## Search among crystals of space group P4mm that contain tellurium for a chosen density of states near the Fermi level

This entry searches 12 crystals of space group P4mm that contain tellurium for a density of states near the Fermi level of 0.37 states/eV per atom, within 0.02 states/eV per atom. Each candidate is calculated in turn with PBEsol in VASP.

Below is the volume per atom for every candidate. These values were calculated earlier.

```
candidate     volume per atom (Å³)
LaInCu2Te2O2                 19.07
CrTeO6                       12.88
InAuTeSe                     23.83
BaPd2TeC                     20.60
Ba2CoNiTe4                   27.87
ScGe2SbTe2                   23.12
LaSmSb2Te2                   29.21
AlAuTeSe                     21.67
GaAuTeSe                     21.75
ScTaGe2Te2                   20.21
Cu2Ag2TeSe                   18.09
Cu3Te2                       18.83
```

Earlier data on crystals of space group P4mm that contain tellurium link the volume per atom to the density of states near the Fermi level. A larger volume per atom there mostly means a higher density of states near the Fermi level. This directs the search.

1. The first run is for Ba2CoNiTe4. Its density of states near the Fermi level is 0.62 states/eV per atom.
2. This is too high. A crystal with a smaller volume per atom is next: InAuTeSe, with 23.83 Å³. It gives 0.42 states/eV per atom.
3. A linear estimate from the last two results gives a volume per atom of about 22.82 Å³. The closest remaining candidate is ScGe2SbTe2, at 23.12 Å³. The result is 0.48 states/eV per atom.
4. ScGe2SbTe2 did not behave as the rule of thumb expects. Its result went further from the target. So the volume per atom alone does not decide. Since the value lies above the target, the search picks AlAuTeSe, whose volume per atom of 21.67 Å³ is smaller. It gives 0.24 states/eV per atom.
5. A straight line through the last two results puts the target at a volume per atom of about 22.46 Å³. Of the candidates left, GaAuTeSe comes nearest, with 21.75 Å³. It gives 0.37 states/eV per atom.

This crystal is the one sought. The search ends.